## Search among crystals of space group P2/m for a wanted formation energy

The task was to find which of 14 crystals of space group P2/m had a formation energy of −1.30 eV/atom, within 0.05 eV/atom. The formation energy was calculated with rev-vdW-DF2 in VASP 6.6.1 for one candidate at a time.

Before the search, the mean atomic mass of every candidate was already known. The values are listed here.

| candidate | mean atomic mass (u) |
|---|---|
| ZrMoCl4 | 55 |
| PtSnS4 | 74 |
| VPtTe2Se2 | 110 |
| MgZnBr4 | 68 |
| TaPtTe2S2 | 116 |
| Hf2TeSeS2 | 105 |
| HfSnTe4 | 135 |
| TiPtTe4 | 126 |
| PtMoTe4 | 134 |
| HfCrTe2S2 | 92 |
| HfPdTe4 | 133 |
| CrPtTe4 | 126 |
| WSnSe4 | 103 |
| WPbSe2S2 | 102 |

Previous results for crystals of space group P2/m pointed to a higher formation energy in those with a higher mean atomic mass, and this served as the guide for the search. We started with HfCrTe2S2, which gave −0.78 eV/atom. Since the value was too high, the next candidate had a lower mean atomic mass. This was ZrMoCl4, with a mean atomic mass of 55 u, and it gave −1.28 eV/atom. This was the crystal in question, found after two runs.